**Finding the biaxial strain in the (001) plane that gives WMo (P2/m) a chosen density**

At which biaxial strain in the (001) plane does the density of WMo (P2/m) come to 14.20 g/cm³, within 0.03 g/cm³? We answer this with EAM calculations in LAMMPS 22 Jul 2025. The search is limited to the settings 0, +1, +2 and +3 %.

The search begins at 0 %. This gives 14.70 g/cm³.

The value so far is too high. We know that stretching a crystal usually lowers its density. The next setting is therefore +1 %. It gives 14.53 g/cm³.

The linear estimate from the last two runs is about +2.9 %. We run the nearest setting, +3 %. The result is 14.18 g/cm³.

This is close enough. The search is complete after three runs.